**Looking through crystals of four elements for a crystal of the right effective hole mass**

Among 13 crystals of four elements, the goal is an effective hole mass of 1.976 mₑ, within 0.100 mₑ. Candidates are calculated individually with WC using FLEUR. All structures used here come from an earlier relaxation with PBE. Here is the band gap for each candidate, taken from earlier calculations:

\begin{tabular}{lrr}
\hline
candidate & structure & band gap (eV) \\
\hline
Cs2AgAsCl6 & Fm-3m & 1.201 \\
La2AlBiO6 & R-3 & 1.944 \\
BaSr2AsP & P4mm & 1.053 \\
AlGa2AsP2 & P3m1 & 1.157 \\
Y2ScInN4 & I4/mmm & 0.439 \\
Y2ScInN4 & R-3m & 0.803 \\
ZnGaInTe4 & I-4 & 0.800 \\
BaNbSbO6 & P312 & 2.380 \\
Cs2NaBiF6 & Fm-3m & 4.965 \\
Ga5InAs3P3 & P3m1 & 0.342 \\
YSc2InN4 & I-4m2 & 0.734 \\
HfSiSn2O8 & P-1 & 2.281 \\
YScAl2N4 & Pmm2 & 0.779 \\
\hline
\end{tabular}

Among crystals of four elements, the earlier results show a trend: a larger band gap mostly comes with a larger effective hole mass. This tells us where to look.

1. I started with Cs2AgAsCl6, whose effective hole mass comes out as 0.441 mₑ.
2. This is too low. Going to a larger band gap leads to BaNbSbO6, at 2.380 eV, which gives 2.090 mₑ.
3. Drawing a straight line through the last two points, the target corresponds to a band gap near 2.298 eV. The nearest remaining crystal is HfSiSn2O8 (2.281 eV), which gives 2.799 mₑ.
4. Against the trend, HfSiSn2O8 ends up further from the target. That means the band gap does not account for everything. Since the result is too high, I moved to a crystal with a smaller band gap, namely La2AlBiO6 (1.944 eV), which gives 2.010 mₑ.

This crystal matches the target within tolerance, which ends the search.